### The transverse speed of sound of crystals that contain tungsten and the search for a wanted value

The aim of this search is to find which of 16 crystals that contain tungsten has a transverse speed of sound of 1.51 km/s, within 0.10 km/s. The transverse speed of sound is calculated with PET-MAD-S 1.6 in UPET for one candidate at a time. For each candidate, the volume per atom is already known from earlier calculations. These values are listed below.

```
candidate	structure	volume per atom (Å³)
Ti3Cu2W	P4/mmm	14.849
W2MoSi6	C2/m	13.316
NbWSiC	P3m1	13.137
Ta2W2Si5Ge3	Pm	14.457
WMoC	R3m	12.264
Cs2TiWI6	P-3m1	37.190
W2MoC3	R32	10.481
W3GeO8	Pmmm	10.688
WMoO4	P2_1/c	10.978
TiRu2WO8	P2/m	10.723
WMoSi2Ge2	Amm2	14.144
WPbO4	I4_1/amd	17.308
TiTaW2	Pmmm	16.474
TiWCN	P3m1	10.291
SrWO4	I4_1/amd	16.926
Nb2W3	Fmmm	16.733
```

Earlier results for crystals that contain tungsten indicate that a larger volume per atom mostly goes together with a lower transverse speed of sound. The choice of candidates was based on this. The search begins with WMoSi2Ge2, for which the calculation gives 4.03 km/s. The value exceeds the target, and the search therefore moves to a larger volume per atom. For Cs2TiWI6, with a volume per atom of 37.190 Å³, the result is 1.39 km/s. As this is below the target, the next candidate is SrWO4, whose volume per atom of 16.926 Å³ is smaller. Its calculation yields 2.08 km/s. As this is above the target, the next candidate is WPbO4, whose volume per atom of 17.308 Å³ is larger. Its calculation yields 1.54 km/s. This crystal therefore meets the target of 1.51 km/s, and no further candidates need to be examined.